## Matching the minimum direct gap of Li6TeO6 (R-3) to a target value through the biaxial strain in the (0001) plane

The biaxial strain in the (0001) plane at which the minimum direct gap of Li6TeO6 (R-3) reaches 5.85 eV, within 0.01 eV, is sought by calculations with GLLB-SC in GPAW 26.7.0. The geometries were taken from an earlier relaxation with PBE. Calculations are available for 0, +1.2, +2.4 and +3.6 % only.

At 0 %, the first run yields 6.07 eV. Since the value at the extreme setting was already too high, the search is limited to the settings on one side. +1.2 % is tried next and gives 6.01 eV. From the last two runs, a straight line suggests about +4.4 %. The closest setting available is +3.6 %, which yields 5.85 eV. The target is thus met within the tolerance after three runs.